Screening crystals of space group R3 for a given density

Which of 12 crystals of space group R3 has a density of 6.485 g/cm³, within 0.100 g/cm³? The density is calculated with PET-OMat-S in UPET, one candidate at a time. We already know the mean atomic mass of every candidate. The values are listed here.

| candidate | mean atomic mass (u) |
|---|---|
| Sc2AlBiO6 | 42.19 |
| Y3Au3SeS5 | 91.41 |
| TiAl2BiO6 | 40.68 |
| BaHfAl2O6 | 46.58 |
| Mn3SO6 | 29.29 |
| Ru4SiPb3 | 131.75 |
| NiCuSn2O6 | 45.57 |
| Mg2VBO6 | 20.64 |
| ZnCdSiGeO6 | 37.45 |
| Li7SbO6 | 19.02 |
| MnIn2FeO6 | 43.64 |
| Co3NiSi4 | 43.48 |

Earlier results for crystals of space group R3 show that those with a higher mean atomic mass mostly have a higher density. This guides the choice of candidate. MnIn2FeO6 is calculated first. It gives 6.145 g/cm³. This lies below the target. We therefore try NiCuSn2O6, whose mean atomic mass is higher, at 45.57 u. Its result is 6.502 g/cm³. This meets the target of 6.485 g/cm³, so the search ends here.